**Finding the pressure that gives Ba2LaCu3O7 (Pmmm) the wanted change in volume per atom**

Goal: the pressure that brings the change in volume per atom of Ba2LaCu3O7 (Pmmm) to -3.482 %, within 0.200 %. Each run is a calculation with PBEsol in VASP 6.6.1. The setup allows runs at 2.5, 5, 7.5 and 10 GPa, with no settings in between or beyond these.

First run: at 10 GPa, the value is -6.521 %. The starting point was the extreme setting, and the value it produced was too low. Because no setting lies further out, the remaining candidates are all on one side. Running 5 GPa gives -3.552 %. This meets the target of -3.482 % within the tolerance, which ends the search.